**Finding the biaxial strain in the (001) plane that gives Al7Co (Pmmm) a chosen volume per atom**

At which biaxial strain in the (001) plane does the volume per atom of Al7Co (Pmmm) reach 15.331 Å³, within 0.010 Å³? Calculations with MEAM in LAMMPS answer this. The choice is limited to 0, +0.5, +1 and +1.5 %, since runs are possible only there.

A first run at 0 % yields 15.249 Å³. So far the result is too low, and stretching a crystal usually gives it more volume. The search therefore continues with +1 %, giving 15.406 Å³. By a straight line through the last two points the target lies at about +0.52 %. The run at +0.5 %, nearest to it, gives 15.326 Å³. The result is within the tolerance, and no further run is needed.

All runs described above are collected here in order.

```
strain (%)  volume per atom (Å³)
0                         15.249
1                         15.406
0.5                       15.326
```